For Ba2TiTaO6 (P4/mmm), the goal is a volume per atom of 13.69 Å³, with a tolerance of 0.04 Å³. The setting to vary is the biaxial strain in the (001) plane, and each run is a PBE calculation in Quantum ESPRESSO. The available runs cover -1, 0, +1 and +2 % and nothing in between.

At +1 %, the first calculation yields 13.80 Å³. The value so far is too high. Since stretching a crystal usually gives it more volume, the next setting to try is -1 %, which gives 13.44 Å³. A linear estimate from the last two results points to about +0.4 %. We run the nearest available setting, 0 %, and get 13.62 Å³. The result for 0 % and the result for +1 % lie on either side of 13.69 Å³, and these two settings are neighbours, so nothing in between is available. Neither value is within the tolerance. The closest is 13.62 Å³, obtained with 0 %, and a straight line between the two results reaches the target at about +0.4 %.